HfTiTa2Si4 (Pmmm): search over pressure for a target change in volume per atom

I want to find the pressure at which the change in volume per atom of HfTiTa2Si4 (Pmmm) reaches -5.5 %, within 0.3 %, using PBEsol calculations in VASP 6.6.1. I can only run the calculations at 5, 10, 15 and 20 GPa.

I started at 5 GPa and got -2.9 %. My starting point was already at the end of the range, and the result there was too high. That leaves only one direction to go, so the next run was 10 GPa, which gave -5.4 %. This is within tolerance, so the search ends after two runs.